**Screening films with (11-20) faces for a target electron affinity**

This search covers 12 films with (11-20) faces. The target electron affinity is 1.664 eV, within 0.090 eV. Candidates are calculated one after the other with PBE in GPAW.

The band gap of every candidate is known from earlier calculations:

```
candidate          crystal structure                   film  band gap (eV)
PbAs2O6(11-20)                 P-31m                  5.0 Å           3.28
Na3Li3Sb2(11-20)                P3m1                 10.1 Å           0.69
BeGeAsP(11-20)                   R3m                  7.6 Å           0.35
LuYO3(11-20)                    P3m1                  3.6 Å           2.71
InAuTe2(11-20)                   R3m                  6.9 Å           0.41
Al2InSb2As(11-20)               P3m1                  8.7 Å           0.90
Cd3Te2Se(11-20)                 P3m1                  6.9 Å           1.41
CdHgTeSe(11-20)                  R3m                  9.1 Å           0.97
GaAlAs2(11-20)                  P3m1                  4.0 Å           1.91
KNaCl2(11-20)                   R-3m                  6.4 Å           4.10
AlGa2Sb2As(11-20)               P3m1                  8.6 Å           0.85
Li2Ga2Se3S(11-20)                  –  8 Å, S at the surface           1.41
```

Guide for the search: in earlier results for films with (11-20) faces, the electron affinity is mostly smaller where the band gap is larger.

Run 1 is for Al2InSb2As(11-20). It gives 3.976 eV.

Above the target. Next candidate: KNaCl2(11-20), with a larger band gap of 4.10 eV. Result: 1.712 eV.

The candidate KNaCl2(11-20) gives 1.712 eV, which meets the target of 1.664 eV. The search used two runs.